Here we go through 9 crystals that contain selenium, calculating the minimum direct gap of one at a time with PBE+D3 in GPAW, until one reaches 1.4 eV within 0.1 eV.

For each candidate the volume per atom is already known from earlier calculations:

```
candidate   structure  volume per atom (Å³)
InSe         P6_3/mmc                29.817
SnSeS            P2/m                24.979
GaIn3TeSe3       P3m1                30.185
SnSe2       CdI2 type                26.547
Bi2SeO2        I4/mmm                18.628
Sb2TeSe2         R-3m                28.671
CaSe        rock salt                25.899
Cu2Se            R-3m                19.854
GaInSeS          P3m1                25.840
```

The choice is guided by a trend seen in earlier results for crystals that contain selenium: a larger volume per atom mostly means a smaller minimum direct gap.

We start with Sb2TeSe2, which gives 0.2 eV. The result is below the target. Next is SnSeS, with a smaller volume per atom of 24.979 Å³, which gives 1.0 eV. Since the value is too low, we move to Cu2Se, which has a smaller volume per atom (19.854 Å³). The result is 0.7 eV. The rule of thumb fails for Cu2Se, whose result lies further from the target. So the volume per atom is only part of the story, and we go on. We need a higher value, so we choose Bi2SeO2 with its smaller volume per atom of 18.628 Å³. It gives 1.4 eV. The search ends with Bi2SeO2, which gives 1.4 eV. This took four runs.